For Zn3Cd2Se2S3 (R3m), we vary the biaxial strain in the (0001) plane until the minimum direct gap matches 1.714 eV within 0.004 eV. All runs use r2SCAN+rVV10 in VASP. Before computing these values, we optimize the structures with LDA. The available settings are limited to -1.6, -0.8, 0, +0.8 and +1.6 %.

The first run, at 0 %, gives 1.695 eV.

The result lies below the target, so we probe -0.8 % to see which way the value moves. This run gives 1.665 eV.

A straight line through the last two runs reaches the target at about +0.51 %. The nearest available setting is +0.8 %, which gives 1.716 eV.

This lies within the tolerance of the target, and the search ends here.